Among 14 crystals that contain aluminium, we are looking for one with a mean nearest-neighbour distance of 1.714 Å, within 0.040 Å. We compute the mean nearest-neighbour distance for one crystal after another, using MACE-MPA-0 in MACE 0.3.16.

Here is the mean atomic mass of each candidate, known before the search starts.

| candidate | structure | mean atomic mass (u) |
|---|---|---|
| SrAlCdSi2 | P3m1 | 56.64 |
| SrAl2B2O7 | R32 | 22.93 |
| BaHfAl2O6 | P4/mmm | 46.58 |
| NbAlO4 | Pnc2 | 30.65 |
| TiAlN2 | P-4m2 | 25.72 |
| Ti2AlN3 | P6_3mc | 27.46 |
| AlGaSe3 | R32 | 66.72 |
| La2MnAlO6 | P4/mmm | 45.57 |
| AlGa5Sb3N3 | Pm | 65.24 |
| ScAl2B3N6 | P31m | 17.95 |
| Ba3LaTaAl3O12 | Amm2 | 50.24 |
| Ti2AlN | P6_3/mmc | 34.18 |
| Al4AsPN2 | Pm | 30.23 |
| Li2ZrAlBO6 | R3m | 21.72 |

Among crystals that contain aluminium, earlier results show that a higher mean atomic mass mostly comes with a larger mean nearest-neighbour distance. This guides which candidate we try next. The first candidate is BaHfAl2O6, which gives 2.017 Å. The result exceeds the target. The next choice, NbAlO4, has a lower mean atomic mass of 30.65 u and gives 1.905 Å. The result exceeds the target, so a lower mean atomic mass is needed. Li2ZrAlBO6 has 21.72 u and gives 1.715 Å. So this crystal is the one we wanted, and we are done.